The aim here is to find the strain along [001] under uniaxial stress at which NiPd3Pt2Ge3 (Pm) has a mean nearest-neighbour distance of 2.4434 Å, within 0.0008 Å. The calculations use PBEsol in VASP. Runs exist for -0.75, 0, +0.75 and +1.5 % and for no other settings.

The first run, at 0 %, gives 2.4449 Å.

The value so far is too high. Since stretching a crystal usually moves its atoms apart, the next setting to try is -0.75 %, which gives 2.4410 Å. The results for -0.75 % and 0 % bracket the target of 2.4434 Å, and there is no setting between them. Neither is within the tolerance, so the search stops without a match. The nearest result is 2.4449 Å, from 0 %. Connecting the two results by a straight line, the target is met at about -0.29 %.